Which biaxial strain in the (11-20) plane gives TiWGe (P-62m) a strain normal to the plane of −0.6 % within 0.1 %? Calculations with PBEsol in GPAW answer this. Calculations are available only at -1, -0.5, +0.5 and +1 %.

A first calculation at −0.5 % returns 0.5 %. The search moves to +0.5 %, because the value is too high and a crystal that is stretched in a plane usually gets thinner across it. The result there is −0.6 %. This meets the target within the tolerance, which ends the search.